This section looks for the biaxial strain in the (0001) plane at which the mean nearest-neighbour distance of NbSnTe4 (P3m1) is 2.925 Å, within 0.001 Å. All runs use rVV10 in the unnamed plane-wave code. The accessible settings are limited to -0.75, 0, +0.75 and +1.5 %, and no intermediate values can be run.

A first run at 0 % yields 2.928 Å. At this stage the value is too high. Given that stretching a crystal usually moves its atoms apart, -0.75 % is the setting to try next, and it gives 2.925 Å. Here the result falls within the tolerance, which concludes the search.